The aim is to find the share of Mn replaced by Fe at which LiMnAsO4 (Pnma) attains a volume per atom of 11.94 Å³, to within 0.02 Å³. Calculations with CHGNet 0.3.0 in the chgnet package provide the answer. Only the settings 0, 25, 50, 75 and 100 % enter the calculations, so the answer must come from among them.

The first run, at 100 %, gives 11.69 Å³. With the first run at the edge of the range and its value too low, every remaining candidate lies on one side. The search turns to 75 % and obtains 11.80 Å³. From the last two runs, a linear estimate gives about 43 %. The nearest setting we can use is 50 %, which yields 11.93 Å³. With this result inside the tolerance, the search concludes.